Ag (fcc): Fermi velocity as controlled by biaxial strain in the (110) plane

The question addressed here is what biaxial strain in the (110) plane gives Ag (fcc) a Fermi velocity of 14.06 ×10⁵ m/s, to within 0.01 ×10⁵ m/s. Each step is a calculation with WC, carried out in GPAW 26.7.0. The calculations use structures previously relaxed with a different method, r2SCAN. The available settings are limited to -1.5, -0.75, 0, +0.75 and +1.5 %.

Run 1 is at 0 % and gives 14.02 ×10⁵ m/s.

This is too low, and a single run does not show which direction to take, so a second run is made at −1.5 %. It gives 14.09 ×10⁵ m/s.

A straight line through the last two runs reaches the target at about −0.86 %. The nearest available setting is −0.75 %, which gives 14.06 ×10⁵ m/s.

As this is close enough to the target of 14.06 ×10⁵ m/s, no further runs were needed.

Each run mentioned above appears in the table that follows, listed in the order in which it was carried out.

| strain (%) | mean Fermi velocity (×10⁵ m/s) |
|---|---|
| 0 | 14.02 |
| −1.5 | 14.09 |
| −0.75 | 14.06 |